### Finding the biaxial strain in the (001) plane that gives AlCuTe2 (I-42d) the wanted volume per atom

Goal: find the biaxial strain in the (001) plane at which AlCuTe2 (I-42d) has a volume per atom of 26.396 Å³, give or take 0.020 Å³. Method: PBEsol+D3 in SIESTA. Calculations were possible at -2.4, -1.6, -0.8 and 0 %, and at no other settings.

Starting point 0 %, result 26.529 Å³.

Stretching a crystal usually gives it more volume. Given that the value is too high, −1.6 % is the sensible next setting, and it gives 26.222 Å³.

A linear estimate gives about −0.69 %. The closest available setting is −0.8 %, with 26.387 Å³.

Close enough to the target of 26.396 Å³. Done after three runs.